Screening crystals that contain indium by maximum zone-centre phonon frequency without LO shift

Among 12 crystals that contain indium, we look for one with a maximum zone-centre phonon frequency without LO shift of 777.3 cm⁻¹, to within 30.0 cm⁻¹. Each candidate is calculated in turn, with SevenNet-l3i5+D3(BJ) in SevenNet. The table below gives the mean atomic mass of each candidate, which is known beforehand.

```
candidate     structure  mean atomic mass (u)
GaIn4BN6             P3                  52.0
NaInBr4            P3m1                  76.2
In4GeO8            C2/m                  50.8
Ga3In5Te3Se5         Cm                  97.6
ScInO3               Cm                  41.6
AlGaIn2O6            Cm                  42.2
ScIn3O6              R3                  48.5
LuScIn2O6         I-42m                  54.6
InSe           P6_3/mmc                  96.9
ScGaIn2O6            R3                  44.0
GaInSe2          P6_3mc                  85.6
In2TeSe          P6_3mc                 109.1
```

For crystals that contain indium, earlier results suggest a simple rule: a higher mean atomic mass mostly means a lower maximum zone-centre phonon frequency without LO shift. We follow it here.

1. The first candidate is GaInSe2, and its maximum zone-centre phonon frequency without LO shift comes out as 257.8 cm⁻¹.
2. The value is too low. Going to a lower mean atomic mass, the next candidate is AlGaIn2O6 at 42.2 u, giving 758.3 cm⁻¹.

That is within the tolerance, so the search is over.